Target: a band gap of 1.59 eV, within 0.20 eV, among 13 crystals of three elements. Calculations run one candidate at a time, with RPBE in Quantum ESPRESSO. Relaxation was done separately, with PBE, ahead of these calculations.

Candidates with their known mean atomic mass:

| candidate | structure | mean atomic mass (u) |
|---|---|---|
| Rb2PtF6 | P-3m1 | 53.3 |
| LaPO4 | Cmcm | 39.0 |
| ZrSi3O8 | C2/m | 25.3 |
| GePb3S4 | P4/mmm | 102.8 |
| LuTaO4 | I-4m2 | 70.0 |
| Ni6Si5Ge | Pmm2 | 47.1 |
| YTaO4 | I-4m2 | 55.6 |
| Zr2NCl | P-6m2 | 58.0 |
| ScAlO3 | R32 | 24.0 |
| La2WS6 | R-3 | 72.7 |
| KAgO | I4/mmm | 54.3 |
| YNbO4 | I-4m2 | 41.0 |
| GaInO3 | C2/m | 46.5 |

The choice follows earlier results for crystals of three elements: those with a higher mean atomic mass mostly have a smaller band gap.

A first calculation for ScAlO3 gives 4.42 eV.

Since the value is too high, Zr2NCl is tried next for its higher mean atomic mass of 58.0 u. It gives 0.00 eV.

Following a straight line through the last two results, a mean atomic mass of about 45.8 u should fit. GaInO3, with 46.5 u, is the nearest remaining and gives 1.62 eV.

GaInO3 meets the target with 1.62 eV, after three runs.